Among 9 crystals of space group Amm2, we look for a band gap of 2.51 eV with a tolerance of 0.10 eV. The band gap of each candidate is calculated with LDA in PySCF 2.15.1, one at a time. All structures had first been relaxed with PBE. The properties were then calculated with another method. The mean atomic mass is known for all candidates and is given below.

```
candidate    mean atomic mass (u)
K4Ag2BiSb                      88
Ga2In2SbP3                     73
Li8SiGeO8                      16
Ga2In2SbAs3                    89
BaTiO3                         47
HfTa6NbSi8                     99
In3TlBi3Sb                    162
Cs4Ag2BiSb                    135
Ga2In2SbN3                     67
```

The choice is guided by earlier results for crystals of space group Amm2. In these, the crystals with a higher mean atomic mass mostly have a smaller band gap.

Starting with Ga2In2SbP3, we obtain 0.00 eV.

Too low. Following the rule of thumb, we pick Li8SiGeO8, with a lower mean atomic mass of 16 u. The result is 4.37 eV.

From the last two results, a straight line points to a mean atomic mass near 40 u. BaTiO3 is nearest among those left, with 47 u, and gives 2.23 eV.

The search stops after three runs without a result. According to the results so far and the guiding rule, the mean atomic mass of the wanted crystal should lie between 16 u and 47 u. No candidate left untried lies within this interval. The closest value came from BaTiO3: 2.23 eV.